### Finding the biaxial strain in the (10-10) plane at which InAlN2 (P3m1) has the desired band gap

Calculations with PBEsol, run in VASP 6.6.1, are used to find the biaxial strain in the (10-10) plane that gives InAlN2 (P3m1) a band gap of 0.799 eV within 0.020 eV. Calculations are possible at -2, -1, 0, +1 and +2 % and at no other settings.

The search begins at +2 %, with a result of 0.672 eV. Since the first run was made at an extreme setting and returned a value that was too low, the search can continue in one direction only. The next run used +1 % and gave 0.801 eV. The result lies within the tolerance of the target value, so the search is complete after two runs. For exactly 0.799 eV, interpolation between the runs gives a setting of about +1.02 %.